### Adjusting biaxial strain in the (0001) plane to set the minimum direct gap of Cd2GeSnO6 (R3)

The question was at which biaxial strain in the (0001) plane the minimum direct gap of Cd2GeSnO6 (R3) reached 0.567 eV, within 0.007 eV. It was answered with PBE+D3+SOC calculations in SIESTA. All crystals were taken in structures that had already been relaxed with PBE. Runs were available for -1, -0.5, 0, +0.5 and +1 %, and only for these.

The first run, at 0 %, gave 0.499 eV. Too low so far. The direction could not be told from one run, so a run at +1 % was added, which gave 0.420 eV. Taking a straight line through the previous two runs, the target lay at about -0.86 %. -1 % was the nearest setting available and gave 0.568 eV. The search ended here, since the result was within the tolerance.